**Identification of a crystal of prescribed maximum atomic spin moment among crystals of space group P6_3/mmc**

The task is to find, among 11 crystals of space group P6_3/mmc, one whose maximum atomic spin moment equals 2.85 μB within 0.20 μB. Each candidate is calculated in turn with VASP 6.6.1 at the PBE+U level. Earlier calculations have given the volume per atom for every candidate. These values are collected below.

| candidate | volume per atom (Å³) |
|---|---|
| Eu2OsRe3 | 19.2 |
| Ba3NiRe2O9 | 13.9 |
| Zn2GaFeO5 | 11.6 |
| Gd2Ga3Ru | 19.4 |
| Eu4Al2Si3 | 25.6 |
| Eu3Al3Ga2 | 24.8 |
| Ba3Cr2MoO9 | 13.6 |
| Eu3Au7B2 | 19.9 |
| AlGaCo4O7 | 11.4 |
| EuAl2In2Pt4 | 20.1 |
| Cs3MgFe2F9 | 16.6 |

Among crystals of space group P6_3/mmc, those with a larger volume per atom have mostly been found to have a larger maximum atomic spin moment as well. The choice is guided accordingly.

A first calculation is made for Cs3MgFe2F9, giving 3.78 μB.

Too high a value calls for a smaller volume per atom, and Ba3Cr2MoO9, with 13.6 Å³, is calculated next, yielding 2.86 μB.

This is the crystal that was sought, and the search ends after two runs.